Using the unnamed code with HISS, 10 films that contain cadmium are screened one at a time for an ionisation energy of 7.2 eV, within 0.1 eV. Before these calculations, all structures were relaxed using HSE06.

From earlier calculations, the band gap of each candidate is:

\begin{tabular}{lrrr}
\hline
candidate & crystal structure & film & band gap (eV) \\
\hline
Mg2CdHgTe4(11-20) & P3m1 & 9.2 Å & 2.6 \\
Cd2SeS(110) & I-42d & 6.3 Å & 2.9 \\
Mg2CdSeS2(100) & Cmc2\_1 & 18.5 Å & 4.0 \\
Cd3Hg2SeS4(100) & I-4m2 & 4.2 Å & 2.6 \\
CdHg2Se2S(100) & Cmc2\_1 & 12.8 Å & 1.9 \\
CdSn4Se5(100) & I4/m & 9.3 Å & 1.2 \\
Cd2SiSnP4(100) & I-4 & 11.5 Å & 1.7 \\
CdSiN2(010) & Pna2\_1 & 10.0 Å & 3.3 \\
Mg2ZnCdSe4(100) & I-42m & 14.8 Å & 1.8 \\
Zn2Cd2SeS3(11-20) & R3m & 4.0 Å & 3.7 \\
\hline
\end{tabular}

Within films that contain cadmium, the band gap and the ionisation energy have tended to rise together: those with a larger band gap mostly have a higher ionisation energy. This informs the choice.

A first calculation for Zn2Cd2SeS3(11-20) returns 6.9 eV.

That is too low, so a crystal with a larger band gap is next: Mg2CdSeS2(100), with a band gap of 4.0 eV. It gives 7.1 eV.

The crystal meets the requirement, so no further candidates are checked. Total: two runs.